# Finding the share of In replaced by Al that gives GaIn2As3 (Cm) a target mean nearest-neighbour distance

At what share of In replaced by Al does the mean nearest-neighbour distance of GaIn2As3 (Cm) come to 2.5748 Å, within 0.0050 Å? To find out, we ran PET-OMat-S calculations in UPET at several settings. The settings open to us are 0, 12.5, 62.5, 75 and 100 %, and no runs are possible in between.

Starting from 12.5 %, the result is 2.5473 Å. That is below the target. To see which way the value moves, we also ran at 75 % and obtained 2.4933 Å. Since the last step took us further from the target, the next run is at 0 %, on the opposite side, and gives 2.5726 Å. With that, the result sits within the tolerance of the target, and the search closes after three runs.